Among 10 crystals that contain gallium, a crystal with a density of 4.7 g/cm³ within 0.2 g/cm³ is sought. The density is obtained for one candidate after another from PBEsol calculations in the unnamed plane-wave code. The table below lists the known mean atomic mass for each candidate.

<table>
<tr><th>candidate</th><th>structure</th><th>mean atomic mass (u)</th></tr>
<tr><td>AlGaSbN</td><td>P222_1</td><td>58.1</td></tr>
<tr><td>Ga3SbAsP</td><td>Cm</td><td>72.8</td></tr>
<tr><td>AlGa3In2Sb6</td><td>P3m1</td><td>99.7</td></tr>
<tr><td>GaInSb2</td><td>P-4m2</td><td>107.0</td></tr>
<tr><td>GaAu6Sb</td><td>Pmm2</td><td>171.7</td></tr>
<tr><td>Ga3In4AsP6</td><td>Cm</td><td>66.4</td></tr>
<tr><td>GaCl2</td><td>Pnna</td><td>46.9</td></tr>
<tr><td>Al4Ga2Sb3AsP2</td><td>Pm</td><td>62.5</td></tr>
<tr><td>CaGaPt</td><td>Pnma</td><td>101.6</td></tr>
<tr><td>Al3Ga2InAs6</td><td>P3m1</td><td>65.4</td></tr>
</table>

Earlier results for crystals that contain gallium show that those with a higher mean atomic mass mostly have a higher density. This guides the choice of the next candidate. A first calculation, for CaGaPt, gives 8.7 g/cm³. With the result too high, a candidate with a lower mean atomic mass is selected, namely Al4Ga2Sb3AsP2 at 62.5 u. It yields 4.2 g/cm³. A linear estimate from the last two results places the target near a mean atomic mass of 66.8 u. The closest remaining candidate is Ga3In4AsP6, at 66.4 u. Its result is 4.7 g/cm³. This is the crystal in question, and no further candidates are examined.